We determine the pressure at which the minimum optical phonon frequency of MoSi2 (I4/mmm) reaches 286 cm⁻¹, within 1 cm⁻¹, using r2SCAN calculations in GPAW. Calculations are available only at 0, 1.5, 3 and 6 GPa.

At 0 GPa, the first calculation yields 278 cm⁻¹. At the extreme setting the first result was too low, which leaves settings on one side only. The next run, at 3 GPa, gave 286 cm⁻¹. This value falls within the tolerance, and no further runs are needed.